Calculations with r2SCAN in VASP are used to find the share of C replaced by B that gives MgCN2 (P6_3/mmc) a lattice parameter a of 3.245 Å, with a tolerance of 0.001 Å. Runs are available at 0, 5.56, 12.5 and 25 % and at no intermediate or further settings.

The run at 0 % is the first and gives 3.254 Å. With the first run at the edge of the range giving too high a value, the search could only move in one direction. 12.5 % was therefore used next and gave 3.245 Å. Since this is close enough to 3.245 Å, the search is complete.